Calculations with LDA in VASP are used to find the biaxial strain in the (100) plane at which the volume per atom of Ba2HfTiO6 (P4/mmm) comes to 12.67 Å³, within 0.05 Å³. The available runs cover -3, -1.5, 0, +1.5 and +3 % and nothing in between.

A first run at +1.5 % returns 13.34 Å³. It is known that stretching a crystal usually gives it more volume. With the current value too high, the search moves to -1.5 % and obtains 12.81 Å³. Since the last step helped but fell short, the next run is at -3 %, further in the same direction. It returns 12.55 Å³. The search ends without a match. The target, 12.67 Å³, falls between the results for -3 % and -1.5 %, two adjacent settings, yet both miss it by more than the tolerance. The nearest result is 12.55 Å³, from -3 %. Drawing a straight line between the two results puts the target at roughly -2.3 %.

Listed below, in order of execution, are the runs that the text has just walked through.

\begin{tabular}{lr}
\hline
strain (\%) & volume per atom (Å³) \\
\hline
1.5 & 13.34 \\
-1.5 & 12.81 \\
-3 & 12.55 \\
\hline
\end{tabular}